For Sr2Mn2O5 (Pbam), the biaxial strain in the (010) plane that gives a volume per atom of 12.49 Å³ within 0.02 Å³ is determined with r2SCAN, using VASP 6.6.1. The available settings are limited to -1.5, -0.75, 0, +0.75 and +1.5 %.

A first run is made at 0 % and gives 12.69 Å³. Because stretching a crystal usually gives it more volume, and the value so far is too high, the search was moved to −0.75 %. A value of 12.58 Å³ was found. A straight-line estimate through the last two points gives about −1.36 %. The nearest available setting is −1.5 %, and it yields 12.49 Å³. With this, 12.49 Å³ is reached within the tolerance, and no further setting is tried.